We want the biaxial strain in the (010) plane at which TaNbO5 (P2/m) has a density of 7.024 g/cm³. A deviation of up to 0.009 g/cm³ is acceptable. The calculations use PBEsol in VASP. Only the settings -1.5, -1, -0.5 and 0 % are open to us.

At 0 %, the first run yields 6.842 g/cm³. So far the value is too low. We know that stretching a crystal usually lowers its density. The search therefore moves to -1 %. The result is 6.958 g/cm³.

Fitting a straight line to the last two runs gives about -1.57 %. So the next run is at -1.5 %. It gives 7.019 g/cm³. The target was 7.024 g/cm³. This result lies within the tolerance, so we stop after three runs.